The share of Mg replaced by Ca is varied until the lattice parameter b of Mg4CdO5 (Immm), calculated with PBEsol in VASP, lies within 0.02 Å of 4.70 Å. Calculations are available only at 0, 25, 50, 75 and 100 %.

The first run, at 50 %, gives 4.59 Å. Too low, but a single run gives no direction. A second run at 25 % gives 4.51 Å. A straight line through the last two runs reaches the target at about 84 %. The nearest available setting, 75 %, gives 4.69 Å. That is close enough to 4.70 Å. The search needed three runs in all.

All runs described above are collected here in order.

```
share replaced (%),b (Å)
50,4.59
25,4.51
75,4.69
```